**Searching crystals with the Heusler structure for a wanted lattice parameter a**

This entry follows a search among 9 crystals with the Heusler structure for a lattice parameter a of 6.0881 Å, to within 0.0200 Å. Each candidate was calculated in turn with PBE in the unnamed plane-wave code.

The mean atomic mass of every candidate is already known and is listed below.

```
candidate  mean atomic mass (u)
TaZn2Ru                  103.19
NbAlMo2                   77.95
Ni2AgSn                   85.99
Ni2CuSn                   74.91
MnGaNi2                   60.51
AlCu2Au                   87.76
Ni2AuSn                  108.27
NbNiMo2                   85.87
CrCo2Si                   49.49
```

For crystals with the Heusler structure, previous calculations suggest a simple rule: where the mean atomic mass is higher, the lattice parameter a is mostly larger. The next candidate is picked accordingly. The search begins with TaZn2Ru, which gives 6.1647 Å. Since the value is too high, the next candidate should have a lower mean atomic mass. That is AlCu2Au, at 87.76 u, and it yields 6.0982 Å. That settles it. This crystal is the one looked for, after two runs in total.